The question is at which pressure the lattice parameter a of TaAgRu2 (Heusler) reaches 6.12 Å, to within 0.01 Å. We answer it by calculation with PBEsol in Quantum ESPRESSO. It is worth stating the constraint explicitly: the only settings available for runs are 0, 5, 10, 15 and 20 GPa.

Starting at 0 GPa, we find 6.23 Å. The value so far is too high. Since pressure usually shortens the lattice parameters, the next setting should lie on the side this indicates, and so we take 10 GPa, which gives 6.15 Å. If we draw a straight line through the last two points, it meets the target near 13.8 GPa. We take 15 GPa, the closest setting we have, and obtain 6.12 Å. That lies within the tolerance of the target, so the search ends here.